**Finding the biaxial strain in the (0001) plane that gives ZrMn2Ru4Mo (R-3m) a target maximum atomic spin moment**

Calculations with PBEsol in SIESTA 5.4.2 are used to find out at which biaxial strain in the (0001) plane the maximum atomic spin moment of ZrMn2Ru4Mo (R-3m) equals 3.465 μB, to within 0.005 μB. Calculations are possible at -1.5, -0.75, 0, +0.75 and +1.5 %. Settings in between these values are not covered.

The first run, at 0 %, gives 3.487 μB. The value so far is too high, but one run gives no direction. A second run at +0.75 % gives 3.513 μB. From the last two runs, a linear estimate puts the target at about -0.63 %. The run is made at -0.75 %, the nearest available setting, and gives 3.463 μB. That is close enough to the target of 3.465 μB, and the search stops after three runs.